The share of V replaced by Mo is sought at which the density of VB2 (P6/mmm) comes to 7.39 g/cm³, to within 0.10 g/cm³. Runs use PBE with Quantum ESPRESSO. The entries for this crystal cover 0, 33.3, 66.7 and 100 % and no other settings.

First run: 66.7 %, giving 6.68 g/cm³. Below target, direction unknown: a run at 33.3 % gives 5.93 g/cm³.

By linear estimate from the last two runs, the target lies near 98 %. The run at 100 %, the closest setting available, gives 7.40 g/cm³. The result lies within the tolerance, and the search stops here.